Finding the share of Hf replaced by Zr that gives HfNiSn (half-Heusler) a target band gap

The question addressed here is what share of Hf replaced by Zr gives HfNiSn (half-Heusler) a band gap of 0.525 eV, to within 0.006 eV. Each step is a calculation with LDA, carried out in Quantum ESPRESSO. The available settings are limited to 0, 25, 50, 75 and 100 %.

Starting at 50 %, the value obtained is 0.462 eV. Being too low, the first result leaves the direction open. A second run at 25 % returns 0.434 eV.

Reversing direction, the next calculation is at 75 %. It gives 0.495 eV. Drawing a straight line through the last two results puts the target near 100 %. At 100 %, the nearest setting available, the value is 0.525 eV. This is within the tolerance of the target, so the search ends here.